## The volume per atom of Pd3Bi2Se2 (C2/m) as a function of biaxial strain in the (010) plane

Calculations with MACE-MPA-0, performed in MACE 0.3.16, are used to determine the biaxial strain in the (010) plane at which the volume per atom of Pd3Bi2Se2 (C2/m) equals 23.28 Å³ to within 0.03 Å³. Within this study, a crystal can be evaluated at 0, +1, +2 and +3 % only.

The first run, at 0 %, gives 22.63 Å³. So far the value is too low. It is known that stretching a crystal usually gives it more volume. The search therefore moves to +1 %, and the result is 22.87 Å³.

Drawing a straight line through the two most recent points, one expects the target at roughly +2.7 %. The run at +3 %, the nearest available setting, gives 23.27 Å³. This agrees with the target of 23.28 Å³ within the tolerance, and the search ends after three runs.